Screening crystals of space group R3m for a given mean nearest-neighbour distance

My goal was to find, among 13 crystals of space group R3m, one whose mean nearest-neighbour distance comes to 1.96 Å within 0.03 Å. I ran HSE06 calculations in the unnamed code for one candidate at a time. For guidance I used the known mean atomic mass of each candidate, given in this table.

```
candidate   mean atomic mass (u)
Sr2CdPt                    120.7
Hf2InC                     121.0
ZnTlAsSe                   105.9
CdSe                        95.7
ZnTe                        96.5
CaAl4As4Se                  52.7
AlGaIn2N4                   47.8
PbZrO3                      69.3
ZnAlPS                      38.8
Sr2LiPt                     94.3
AlCdSbTe                    97.2
GaCdSbTe                   107.9
ZnBiAsSe                   107.1
```

Earlier results for crystals of space group R3m show that those with a higher mean atomic mass mostly have a larger mean nearest-neighbour distance, so I used that to guide my choice.

1. For ZnBiAsSe, my first calculation, I got 2.56 Å.
2. The result exceeded the target, and a candidate with a lower mean atomic mass was chosen, AlGaIn2N4 at 47.8 u. This gave 1.97 Å.

So this one fits, and I did not need to look further.